# On the pressure required for a chosen lattice parameter b in AlB5P6 (Amm2)

The aim is to find the pressure that brings the lattice parameter b of AlB5P6 (Amm2) to 3.306 Å with a tolerance of 0.002 Å. Calculations are carried out at the GFN1-xTB level in tblite 0.8.0. The search is restricted to the discrete settings 0, 1.5, 3 and 6 GPa.

The search begins at 0 GPa, where the value is 3.319 Å. The present value is too high. Because pressure usually shortens the lattice parameters, the appropriate next setting is 3 GPa, and this yields 3.293 Å. A straight line through the last two runs reaches the target at approximately 1.5 GPa. The nearest available setting, 1.5 GPa, gives 3.306 Å. The target is reproduced within the tolerance, and the search terminates at this point.